Dependence of the lattice parameter c of GaCuO2 (R-3m) on pressure, with a search for a set value

For GaCuO2 (R-3m), the pressure is sought at which the lattice parameter c comes to 17.06 Å, with a tolerance of 0.01 Å. Each run uses PET-OMAD-S as implemented in UPET. The available runs are restricted to the settings 0, 2.5, 5 and 10 GPa.

A first calculation at 0 GPa gives 17.12 Å. The last value was too high. Because pressure usually shortens the lattice parameters, the search continued at 2.5 GPa, where the value is 17.08 Å. The last step moved in the right direction but not far enough. The next run, at 5 GPa, goes further and gives 17.05 Å. This meets the target within the tolerance, and the search is concluded. From interpolation between the runs, exactly 17.06 Å corresponds to a setting of about 4.17 GPa.